Finding the strain along [0001] under uniaxial stress that gives GaIn7Sb7As (R3m) a chosen uniaxial stress

The aim is to find the strain along [0001] under uniaxial stress that brings the uniaxial stress of GaIn7Sb7As (R3m) to -0.76 GPa, to within 0.20 GPa. Calculations use PBE in VASP 6.6.1. Runs can only be done at -2.4, -1.2, +1.2 and +2.4 %.

A first run at -2.4 % returns -1.52 GPa. So far the result is too low. Given that more stretching needs more tensile stress, -1.2 % is the natural next step, and it gives -0.74 GPa.

The target of -0.76 GPa is thus met within the tolerance after two runs. For exactly -0.76 GPa, interpolation between runs suggests about -1.23 %.